Screening of crystals of four elements for formation energy

Which of 9 crystals of four elements has a formation energy of −0.34 eV/atom, within 0.07 eV/atom? To answer this, the formation energy is calculated for one candidate at a time with LDA in CP2K. Earlier calculations give the volume per atom of each candidate, as listed below.

```
candidate    structure  volume per atom (Å³)
Al3BiSbAs         P3m1                27.054
Al3Ga2InP6        P31m                20.634
Bi2Sb2Te3S3        R3m                27.734
Mg2ZnCdO4       P4/mmm                10.476
Si3GeN4O2           P1                11.999
AlB5Sb2N4           Cm                13.463
Cd2Hg3Se2S3        R3m                25.914
AlGaIn2O4        P-3m1                11.918
MgCdGe2O6           R3                10.292
```

Previous results show a trend within crystals of four elements: a larger volume per atom mostly goes with a higher formation energy. The search uses this to choose.

For the first candidate, Al3Ga2InP6, the formation energy comes out as −0.49 eV/atom. Since the result falls short of the target, the next candidate is Cd2Hg3Se2S3, with a larger volume per atom of 25.914 Å³. Its result is −0.38 eV/atom. With this value inside the tolerance, the search is complete after two runs.